For InP (wurtzite), we look for the strain along [0001] under uniaxial stress that brings the maximum zone-centre phonon frequency without LO shift to 326 cm⁻¹, within 1 cm⁻¹. Each setting is calculated with GFN1-xTB, using tblite. The calculations are limited to 0, +1.5, +3 and +4.5 %, and no other settings are possible.

Starting at +3 %, the value comes out as 330 cm⁻¹. Too high. One run alone does not tell which way to move, so a second run follows at 0 %, giving 336 cm⁻¹. The linear estimate from the last two runs is about +5.0 %. The nearest setting that can be used is +4.5 %. It gives 326 cm⁻¹. With this, the target 326 cm⁻¹ is met within the tolerance. The search is complete.